### Screening crystals that contain barium for a target bulk modulus

From a set of 13 crystals that contain barium, a crystal with a bulk modulus of 52 GPa is sought, with a tolerance of 5 GPa. The bulk modulus is computed for one candidate at a time using PET-OMat-S in UPET.

Earlier calculations provide the mean nearest-neighbour distance for every candidate, as summarised in the following table.

\begin{tabular}{lrr}
\hline
candidate & structure & mean nearest-neighbour distance (Å) \\
\hline
BaSrCa8 & P4/m & 3.9247 \\
BaLi2 & P6/mmm & 3.3346 \\
BaZrAl2O6 & P4/mmm & 2.0165 \\
BaMg2PbSb & Pmm2 & 3.0929 \\
BaHfAl2O6 & R3 & 2.0022 \\
BaFeAgAs2 & I-4m2 & 2.7631 \\
BaAl2In2 & Imm2 & 2.9706 \\
BaCaCd4Sb4 & P2/m & 3.0109 \\
BaSrPt2AsP & P3m1 & 2.7522 \\
BaZrFe2O6 & P4/mmm & 2.0961 \\
BaLi2SnSe4 & I-42m & 2.6844 \\
BaCd2P2 & P-3m1 & 2.8103 \\
BaNiCu2 & R3m & 2.5970 \\
\hline
\end{tabular}

For crystals that contain barium, previous results indicate that the bulk modulus is mostly lower where the mean nearest-neighbour distance is larger. The next candidate is chosen on this basis. The first calculation is carried out for BaSrPt2AsP and yields a bulk modulus of 74 GPa. Being above the target, this result points to a crystal with a larger mean nearest-neighbour distance. BaAl2In2, whose mean nearest-neighbour distance is 2.9706 Å, gives 42 GPa. Fitting a straight line to the last two points gives a mean nearest-neighbour distance of roughly 2.9024 Å for the target. Among the candidates left, BaCd2P2, with 2.8103 Å, is closest. Its result is 50 GPa. With this result the search is complete after three runs. The crystal matches 52 GPa within the tolerance.